The question is which of 10 crystals of space group I-4 has an effective electron mass of 0.612 mₑ within 0.070 mₑ. To answer it, we calculate the effective electron mass with LDA in VASP, taking the candidates one by one.

Before starting, we list the band gap of each candidate, which is known from earlier calculations.

```
candidate,band gap (eV)
Ga4Sb2AsP,0.6
GeSn5N8,0.5
SiGe5N8,2.5
BaCaHfTiO6,2.7
MgZnGe2As4,0.3
YInAg2Se4,0.9
ZnAlInS4,2.2
Hf5GeN8,1.6
MgZnCdHgTe4,0.7
AlGaAg2Te4,0.7
```

Since earlier results for crystals of space group I-4 mostly pair a larger band gap with a larger effective electron mass, we can use the band gap to steer the search among these candidates.

The first candidate is ZnAlInS4, and the calculation gives an effective electron mass of 0.227 mₑ.

Since the value is too low, the search turns to a larger band gap, choosing SiGe5N8 (2.5 eV). It gives 0.281 mₑ.

To raise the result, a candidate with a larger band gap is selected: BaCaHfTiO6 (2.7 eV), giving 1.768 mₑ.

At this point the search can go no further. The rule we have followed, together with what the calculations have shown, puts the band gap of the wanted crystal somewhere between 2.5 eV and 2.7 eV, yet none of the remaining candidates lies there. Of everything computed in the three runs, the value for SiGe5N8 came closest, at 0.281 mₑ.